## The mean nearest-neighbour distance as a selection criterion for crystals that contain platinum

Target: a mean nearest-neighbour distance of 2.6435 Å, within 0.0200 Å, among 9 crystals that contain platinum. Method: PET-MAD-S 1.6 in UPET 0.3.1, one candidate per run. For every candidate, the mean atomic mass is known in advance:

```
candidate      structure  mean atomic mass (u)
Ni2PdPtSi4            Pm                  66.4
AuPt2             I4/mmm                 195.7
ZrPtSi      half-Heusler                 104.8
InHgPt              P3m1                 170.2
AgAu3PtIr           P4mm                 181.0
CsRbPtI6           F-43m                 130.5
NiPtSiGe          Pmc2_1                  88.6
PdPt3Si3Ge            Pm                 106.1
AlPt3             I4/mcm                 153.1
```

A guide for the search comes from earlier results for crystals that contain platinum. Within this group, a higher mean atomic mass mostly goes with a larger mean nearest-neighbour distance.

Candidate 1 is PdPt3Si3Ge, giving 2.4465 Å.

Because the last result falls short of the target, AlPt3 is taken next for its higher mean atomic mass of 153.1 u. Its result is 2.6465 Å.

This value satisfies the tolerance, and the search among the crystals stops with this one.